Finding the biaxial strain in the (010) plane that gives ZrSnPb2O6 (Pmm2) the wanted volume per atom

This entry tracks the search for the biaxial strain in the (010) plane that brings the volume per atom of ZrSnPb2O6 (Pmm2) to 14.301 Å³, within 0.040 Å³, using PBEsol calculations in VASP. Keep in mind that results exist only at 0, +1.2, +2.4 and +3.6 %.

The search begins at 0 %, with a result of 14.082 Å³.

So far the result is too low. We know that stretching a crystal usually gives it more volume, so the search moves to +1.2 %. That run gives 14.315 Å³. This is close enough to the target of 14.301 Å³, and the search ends after two runs.